This memo reports a search among 11 crystals that contain germanium for one with a mean nearest-neighbour distance of 2.9216 Å, to within 0.0200 Å. Candidates are calculated one after another with MACE-MPA-0 using MACE 0.3.16.

Listed below is the mean atomic mass of each candidate, known in advance.

| candidate | structure | mean atomic mass (u) |
|---|---|---|
| La3GeN3O2 | Fmm2 | 63 |
| ZrPtSi2Ge2 | C2 | 81 |
| Si3Ge4Sn | Pm | 62 |
| HfGeN2 | P4/mmm | 70 |
| Ge3SnTeSe3 | P4/mmm | 88 |
| Ge2SnSe3 | Cm | 83 |
| Ti2Ni2Si3Ge | Pm | 46 |
| HfTiGe2O6 | Pmm2 | 47 |
| AlCo4Ge3 | R3 | 60 |
| TaSi3Ge4 | P-4m2 | 69 |
| ScInGeSe4 | I-4m2 | 78 |

For crystals that contain germanium, earlier results link a higher mean atomic mass to a larger mean nearest-neighbour distance in most cases. The choice of candidates follows that trend.

A first calculation for AlCo4Ge3 returns 2.3714 Å.

The value is below target. A higher mean atomic mass should help, so Ge3SnTeSe3 (mean atomic mass 88 u) was run next and gives 2.9202 Å.

That matches the target of 2.9216 Å, and the search ends after two runs.